## Matching a required maximum zone-centre phonon frequency without LO shift within crystals that contain tin

This entry records a search among 12 crystals that contain tin for one with a maximum zone-centre phonon frequency without LO shift of 671.14 cm⁻¹, within 20.00 cm⁻¹. Candidates are calculated one after another with SevenNet-l3i5, using SevenNet.

For reference, the table below lists the volume per atom of every candidate from previous calculations.

```
candidate   structure  volume per atom (Å³)
SrLaSn2O6         R32                14.518
HfSnPb2O6        Pmm2                14.394
MnAg2Sn       Heusler                18.785
ZrSnO3            R3m                15.337
Au3Pd3Sn2        Pmm2                17.986
Si5Ge2SnC4         Cm                14.570
ZrGe3Sn4         P3m1                29.996
Ge2SnO6            C2                15.563
Ti4AlW2Sn        R-3m                16.664
CuPd2Sn        P4/mmm                15.872
Cr2MoSn6         C222                20.638
ZrHf2SnO8       P-4m2                11.632
```

Among crystals that contain tin, a larger volume per atom has mostly gone with a lower maximum zone-centre phonon frequency without LO shift in earlier results. The search uses this to pick the next candidate.

Starting with Au3Pd3Sn2, the result is 152.03 cm⁻¹. This is too low, so a crystal with a smaller volume per atom is tried next: ZrHf2SnO8, whose volume per atom is 11.632 Å³. It gives 663.61 cm⁻¹. With this result the crystal sought has been found, and the search ends.